### Biaxial strain in the (10-10) plane as a control of the density in MgZn3CdO5 (R3m)

At which biaxial strain in the (10-10) plane does the density of MgZn3CdO5 (R3m) come to 5.244 g/cm³, within 0.010 g/cm³? We answer this with SevenNet-l3i5+D3(BJ) calculations in SevenNet 0.13.0. Calculations are available only at -3, -1.5, 0, +1.5 and +3 %.

A first run at 0 % returns 5.310 g/cm³. The value so far is too high. Since stretching a crystal usually lowers its density, the next run used +3 %, which gave 5.189 g/cm³. From the last two runs, a linear estimate puts the target at about +1.6 %. The closest available setting is +1.5 %, which gives 5.247 g/cm³. The target of 5.244 g/cm³ is thus met within the tolerance, and the search stops here.